At which share of Zr replaced by Ti does the lattice parameter b of YZr2Hf (Pmm2) come to 4.982 Å, within 0.010 Å? I answered this with PBE calculations in VASP. The available settings are 0, 25, 50, 75 and 100 %. No runs are possible between or beyond these values.

The first run, at 25 %, gave 5.141 Å. The result lies above the target, but one run says nothing about the direction, so I added a run at 0 %. That gave 5.204 Å. The last step went the wrong way, so I tried 75 %, on the other side. It gave 4.989 Å. Since this lies within the tolerance, no further runs were needed. The search took three runs in total.